Search among 12 crystals that contain oxygen for a shear modulus of 29.6 GPa, tolerance 3.0 GPa. Method: MACE-MPA-0 in MACE, one candidate per run.

Formation energy for each candidate, known from earlier calculations:

\begin{tabular}{lr}
\hline
candidate & formation energy (eV/atom) \\
\hline
Cs2K3NaTeO2 (P-4m2) & -1.06 \\
Sr3Zr2SnO9 (P4/mmm) & -3.01 \\
Sc2Sn2O7 (C2/m) & -2.53 \\
YScSi2O7 (C2/c) & -3.35 \\
LuSc2TaO7 (C222\_1) & -3.52 \\
SrHfAl2O6 (P4/mmm) & -3.05 \\
ScTaGe2O6 (Amm2) & -2.41 \\
MgAs2O6 (Cmmm) & -1.62 \\
BaRu2PbO6 (P4/mmm) & -1.46 \\
ZrHfSn2O8 (Pmmm) & -2.69 \\
LuScAl2O6 (P3m1) & -3.28 \\
Zn2CuO3 (P3m1) & -1.21 \\
\hline
\end{tabular}

For crystals that contain oxygen, earlier results show a trend: those with a higher formation energy mostly have a lower shear modulus. The search uses this.

Start: Sr3Zr2SnO9, with a shear modulus of 85.7 GPa. The result is above target. We move to a higher formation energy and pick BaRu2PbO6 (−1.46 eV/atom). Result: 55.7 GPa. Too high, so we look for a higher formation energy. Cs2K3NaTeO2 has −1.06 eV/atom. It gives 7.6 GPa. By a straight line through the last two results, the target lies near −1.24 eV/atom in formation energy. Zn2CuO3 is closest at −1.21 eV/atom. It gives 28.6 GPa. The target was 29.6 GPa. This crystal meets it, so the search stops.